Using PBEsol in GPAW, I looked for the strain along a shortest lattice vector under uniaxial stress at which the film height of Sb2Te3 (single layer) equals 7.290 Å to within 0.004 Å. The settings available to me were limited to -1.6, -0.8, 0, +0.8 and +1.6 %.

I started at 0 % and got 7.334 Å.

That is too high, and one run does not tell me which way to go, so I tried +1.6 % next. It gives 7.291 Å. That is close enough to the target of 7.290 Å, so the search ends after two runs.